Calculations with PBEsol in VASP 6.6.1 are used to find out at which thickness of a film with (100) faces the mean nearest-neighbour distance of VO2 (rutile) equals 1.8440 Å, within 0.0030 Å. Only the following settings are available for runs: 4.6, 6.8, 9.1 and 11.4 Å.

The run at 9.1 Å comes first and gives 1.8295 Å. We are below the target and do not yet know in which direction the value rises, so a second run is made at 4.6 Å. It yields 1.7900 Å. We moved away from the target, so the next run is at 11.4 Å, on the opposite side. It gives 1.8437 Å. We have reached the target of 1.8440 Å within the tolerance, which ends the search.